Dependence of the density of W3MoO12 (P4/mmm) on share of W replaced by Te

Calculations with MACE-MPA-0 in MACE are used to find the share of W replaced by Te at which W3MoO12 (P4/mmm) attains a density of 5.38 g/cm³, to within 0.05 g/cm³. Calculations are available only at the settings 0, 33.3, 66.7 and 100 %.

The opening run is made at 0 % and gives 6.06 g/cm³. The value from the first run, made at the end of the available range, is too high. The search accordingly moves to the settings that remain on one side, beginning with 66.7 %, which gives 5.35 g/cm³. This is within the tolerance, and the search ends after two runs.